The question is at which biaxial strain in the (100) plane the band gap of GaCuSeS (Cc) reaches 0.432 eV, within 0.020 eV. I approached it with RPBE calculations in SIESTA 5.4.2. It should be said that the calculations are restricted to -2.4, -1.2, 0, +1.2 and +2.4 %.

At 0 %, the calculation gives 0.387 eV. The value is below the target. Since one point does not indicate the direction, I tried −2.4 % next, which gave 0.529 eV. Drawing a straight line through the two most recent points puts the target near −0.8 %, so the next run is at −1.2 %, the closest setting available, and it yields 0.463 eV. The target of 0.432 eV falls between the results obtained at the neighbouring settings −1.2 % and 0 %. Neither is within the tolerance, so no setting is found. The closest result is the one for −1.2 %, namely 0.463 eV. A linear estimate between the two points gives about −0.7 %.